## The volume per atom of Mn3Ge (P6_3/mmc) and the pressure needed to hit the target

To see where the volume per atom of Mn3Ge (P6_3/mmc) comes to 11.08 Å³ within 0.04 Å³, I varied the pressure and calculated each case with PBEsol in VASP 6.6.1. Runs are possible only at 0, 4, 8, 12 and 16 GPa.

The first calculation was at 0 GPa. It came out at 11.50 Å³. The last result was too high, and since pressure lowers the volume per atom, 8 GPa was the sensible next setting. That run gave 11.10 Å³. That falls within the tolerance, so I did not need further runs. It took two runs in all.